Sought is the one among 13 crystals that contain magnesium whose longitudinal speed of sound equals 6.259 km/s within 0.200 km/s. Each candidate is calculated in turn with MACE-MPA-0 using MACE.

From earlier calculations, the volume per atom of every candidate is already known, as listed below.

| candidate | structure | volume per atom (Å³) |
|---|---|---|
| MgAlAu | half-Heusler | 20.237 |
| Mg3ZnGe2O8 | R-3m | 10.611 |
| MgCdHg2Te3S | Pm | 33.742 |
| Mg2SiSnN4 | Aem2 | 12.622 |
| Y2Mg3As4 | P-43m | 29.490 |
| Mg3ZnSi2O8 | R-3m | 9.858 |
| Mg3Zn3Al3GaO12 | Cm | 11.025 |
| MgPbSeS | Pmm2 | 27.061 |
| MgHf2O5 | Cmcm | 13.568 |
| Mg4TeO7 | F-43m | 13.664 |
| BaMgS2 | R-3m | 25.252 |
| Ca2MgTe3 | Cc | 41.281 |
| MgFeS2O8 | C2/m | 12.061 |

Since earlier results for crystals that contain magnesium show a lower longitudinal speed of sound mostly where the volume per atom is larger, the candidates are chosen with this in mind.

Starting with MgPbSeS, the calculation gives 3.339 km/s. The next candidate, Mg3ZnGe2O8, has a smaller volume per atom (10.611 Å³), as the last result was too low. It gives 7.671 km/s. Linear estimate from the last two results: a volume per atom of about 15.973 Å³. Nearest among those left is Mg4TeO7 with 13.664 Å³. Its result is 6.812 km/s. For MgAlAu, chosen for its larger volume per atom of 20.237 Å³ after a result that was too high, the calculation gives 3.792 km/s. For a target of 6.259 km/s, the expected volume per atom range is 13.664 Å³ to 20.237 Å³, given the results so far and the rule that steered the search. Among the candidates not yet tried, none lies in it. The closest computed value is 6.812 km/s, belonging to Mg4TeO7.